Using PBEsol in VASP 6.6.1, we seek the biaxial strain in the (0001) plane for which the mean nearest-neighbour distance of YAlN2 (P3m1) comes to 1.974 Å, allowing a tolerance of 0.001 Å. Runs were possible at -2, -1, 0, +1 and +2 % and at no other settings, which limits the question to these points.

A first calculation at 0 % gives 1.977 Å.
The value so far was too high. Because stretching a crystal usually moves its atoms apart, the next run used -2 %, which gave 1.970 Å.
Following a linear estimate of about -0.9 % from the last two runs, we take the closest available setting, -1 %, which gives 1.974 Å.
The result falls within the tolerance, which ends the search after three runs.